This search looked for the biaxial strain in the (110) plane at which Cs2RbF3 (I4/mmm) had a density of 4.091 g/cm³, within 0.010 g/cm³. All runs used PBE in CP2K 2026.2. Runs could be carried out only at -1.2, 0, +1.2 and +2.4 %.

The search began with a run at -1.2 % and a result of 4.233 g/cm³.
The result was too high, and it is known that stretching a crystal usually lowers its density. The search therefore moved to 0 %, which gave 4.161 g/cm³.
A linear estimate from the last two runs put the target at about +1.2 %, so we ran at +1.2 %, the closest setting available. It gave 4.089 g/cm³.
That result was close enough to 4.091 g/cm³, so the search stopped after three runs.

Each run described above appears in the table that follows, in the order in which it was carried out.

```
strain (%)	density (g/cm³)
-1.2	4.233
0	4.161
1.2	4.089
```